For MgZnSn4O10 (Amm2), we ask which biaxial strain in the (001) plane gives a volume per atom of 13.24 Å³, with a tolerance of 0.03 Å³, and answer it with r2SCAN runs in VASP 6.6.1. Runs can be performed at -2, -1, 0, +1 and +2 %, but not at any intermediate setting.

Starting at 0 %, we obtain 13.07 Å³. The result so far is too low. Since stretching a crystal usually gives it more volume, we move to +1 %, which gives 13.24 Å³. This matches the target of 13.24 Å³ within the tolerance, so the search ends.